Using PBE in GPAW, the volume per atom of SiO2 (P3_121) is calculated at several values of the share of Si replaced by Ti until it comes to 17.951 Å³, within 0.300 Å³. Only the following settings can be run: 0, 33.3, 66.7 and 100 %.

The first run, at 33.3 %, gives 15.296 Å³. The value is below the target. With a single point the direction is not yet known, so we try 66.7 % next and get 18.030 Å³. This is within the tolerance, so the search stops here.